Calculations with MACE 0.3.16 at the MACE-MPA-0+D3(BJ) level are used to find the thickness of a film with (110) faces at which BP (zinc blende) has a mean nearest-neighbour distance of 1.896 Å ± 0.001 Å. No runs are provided outside the set 6.4, 8, 9.6 and 11.2 Å.

The first run, at 11.2 Å, gives 1.906 Å. 9.6 Å is run second. The first run used an extreme setting and gave too high a value, which leaves only settings on one side. The value for 9.6 Å is 1.902 Å. The value moved toward the target but did not reach it, so 8 Å is tried next. It gives 1.896 Å. That lies within the tolerance, so no further runs are made.